The lattice parameter a of crystals of space group Pm-3m that contain carbon and a search for a target value

We have 14 crystals of space group Pm-3m that contain carbon to choose from. We want one with a lattice parameter a of 3.798 Å, give or take 0.050 Å. Each candidate is calculated in turn with PBE in VASP. We do not need to calculate the mean atomic mass. It is known for all candidates:

| candidate | mean atomic mass (u) |
|---|---|
| Hf3WC4 | 95.92 |
| Gd3SnC | 120.49 |
| TiTa3C4 | 79.85 |
| Sc3TlC | 70.25 |
| Mn3AlC | 40.76 |
| La3PbC | 127.19 |
| IrCo3C | 76.21 |
| Nb4CN3 | 53.21 |
| Sc3InC | 52.34 |
| Hf3NbC4 | 84.55 |
| ZrRu3C | 81.29 |
| Co4C | 49.55 |
| Zr4C3N | 51.87 |
| MgAg3C | 71.99 |

We can lean on earlier results for crystals of space group Pm-3m that contain carbon. In those, crystals with a higher mean atomic mass mostly had a larger lattice parameter a. The choice follows this trend. We start with Gd3SnC. The result is 4.948 Å. That is too high. So next we pick a crystal with a lower mean atomic mass: Sc3InC, at 52.34 u. It gives 4.557 Å. We are above the target. So we look for a lower mean atomic mass. Mn3AlC, at 40.76 u, gives 3.800 Å. That is close enough to 3.798 Å. This crystal is the one we wanted.